Matching a wanted mean nearest-neighbour distance across crystals of three elements

Target: a mean nearest-neighbour distance of 2.49 Å within 0.03 Å, among 14 crystals of three elements. Each candidate is calculated in turn with PBEsol in VASP 6.6.1.

Candidates and their known mean atomic mass:

```
candidate         structure  mean atomic mass (u)
ScTaO4                P-4m2                    48
Cu2SiSe3                 Cc                    65
ZrHfO4              P-42_1m                    56
LiAg2Sb             Heusler                    86
TaSbS5                 Cmcm                    66
MnAlGe               P4/nmm                    52
Ti4AlGa3               Pmmm                    53
Cd6Te5Se               Cmmm                   116
AlIn3N4              P6_3mc                    53
Cu2IBr                  R3m                    83
CeIrAs             P6_3/mmc                   136
FeIr2Sn3               Cmmm                   133
HfNb5N6                 R32                    61
SrNbO3     cubic perovskite                    46
```

In earlier results for crystals of three elements, mean atomic masses and mean nearest-neighbour distances mostly rise together: a higher mean atomic mass usually means a larger mean nearest-neighbour distance. This guides the choice.

Candidate 1 is AlIn3N4, with a mean nearest-neighbour distance of 1.99 Å.

Since the result falls short, the next pick has a higher mean atomic mass: Cd6Te5Se at 116 u, yielding 2.92 Å.

Linear estimate: mean atomic mass of about 87 u. Closest remaining candidate LiAg2Sb (86 u) gives 2.87 Å.

Above the target, so a lower mean atomic mass is tried next. ZrHfO4, at 56 u, gives 2.08 Å.

A straight line through the last two results puts the target at a mean atomic mass of about 72 u. Nearest among those left is TaSbS5 (66 u), giving 2.35 Å.

Since the target is undershot, the next candidate is Cu2IBr, whose mean atomic mass is higher at 83 u, and it returns 2.47 Å.

This crystal is the one looked for, and the search ends here.